The question is at which pressure the lattice parameter a of BeTe (NiAs type) comes to 3.83 Å, within 0.01 Å. It was answered by calculations with HSE03 using VASP. No settings other than 0, 5, 10 and 20 GPa can be used in the calculations.

Initially, a value of 3.58 Å was obtained at 20 GPa. The result up to this point was too low. This, together with the fact that pressure usually shortens the lattice parameters, led to 10 GPa being calculated next, and 3.68 Å was obtained. According to a straight line through the two latest results, the target lies at about -5.0 GPa. At 0 GPa, the nearest possible setting, 3.83 Å was obtained. As this falls within the tolerance, no further settings were examined.